This record follows a search for the strain along [001] under uniaxial stress that brings the transverse strain of CrGe2S3 (Immm) to 0.8 %, within 0.1 %. All runs used PBEsol in VASP. Calculations are available only at the following settings: -2.4, -1.2, +1.2 and +2.4 %.

At +1.2 %, the first run gives −0.4 %. We know that a crystal that is stretched in one direction usually shrinks across it. With the value too low, the next run uses −1.2 % and gives 0.4 %. A straight line through the last two runs reaches the target at about −2.4 %. The nearest setting available is −2.4 %, which gives 0.8 %. This is within the tolerance, so the search stops here.